Among 8 crystals that contain indium, we look for a crystal whose elastic constant C12 equals 73 GPa within 4 GPa. Each candidate is calculated in turn with PBEsol in Quantum ESPRESSO 7.5. We collect the volume per atom of the candidates, taken from earlier calculations, in the following table.

| candidate | volume per atom (Å³) |
|---|---|
| ScZnInO4 (R3m) | 12.51 |
| InSiCN (P3m1) | 12.49 |
| InSiP (R3m) | 23.45 |
| ScAl2InN4 (R3m) | 10.09 |
| In2Pd (antifluorite) | 21.31 |
| Al3In2As3P2 (R3m) | 23.82 |
| YGa2InN4 (P-42m) | 13.83 |
| La3In (Cu3Au type) | 30.59 |

For crystals that contain indium, earlier results link a larger volume per atom to a lower elastic constant C12 in most cases, which directs the search.

For La3In, the first candidate, we obtain an elastic constant C12 of 33 GPa. To bring the value up, we select Al3In2As3P2, whose volume per atom of 23.82 Å³ is smaller, and obtain 46 GPa. This is too low, so we turn to a crystal with a smaller volume per atom: In2Pd, with 21.31 Å³, gives 75 GPa. This crystal meets the requirement, and no further candidates need checking.